The question: at which pressure does the shortest interatomic distance of Sn (diamond) reach 2.56 Å, within 0.02 Å? Calculations with r2SCAN in the unnamed plane-wave code answer it. Runs are available only at -2, 0, 0.9, 2.1, 4.5, 9, 15, 22.5 and 30 GPa.

The starting point is 0 GPa. There the value is 2.84 Å. At this point the value is too high. A known fact helps here: pressure usually brings the atoms closer together. It points the search toward 0.9 GPa. The value for 0.9 GPa is 2.83 Å. Draw a straight line through the last two results. It meets the target near 25.20 GPa. We run the nearest setting, 22.5 GPa, and get 2.60 Å. The last step helped but fell short. Going on to 30 GPa gives 2.55 Å. This falls within the tolerance. No further runs are needed. To hit exactly 2.56 Å, interpolation suggests a setting of about 28.500 GPa.